Which of 9 crystals that contain cadmium has an effective electron mass of 0.40 mₑ, within 0.01 mₑ? We answer this by calculating one candidate at a time with PBEsol in FLEUR. All structures come from a preceding relaxation carried out with PBE.

The following table gives, for each candidate, the band gap as found in earlier calculations.

```
candidate          band gap (eV)
Cd2PbSe2S (I-4m2)          0.963
ZnCdTeSe (P3m1)            0.540
MgCdS2 (R-3m)              1.282
CdSe (wurtzite)            0.416
Mg4CdO5 (Immm)             2.135
Cd2TeS (P-4m2)             0.339
Rb2CdHgF6 (Fm-3m)          1.560
MgIn4CdO8 (F-43m)          1.228
Cd2SnF6 (Cmmm)             2.019
```

Among crystals that contain cadmium, a larger band gap mostly goes with a larger effective electron mass, as earlier results show. We use this to choose which candidate to calculate.

1. Run 1: CdSe, which gives 0.05 mₑ.
2. The value falls short of the target. A candidate with a larger band gap is Rb2CdHgF6 (1.560 eV), and its result is 0.40 mₑ.

The search is complete: this is the crystal we were after, found after two runs.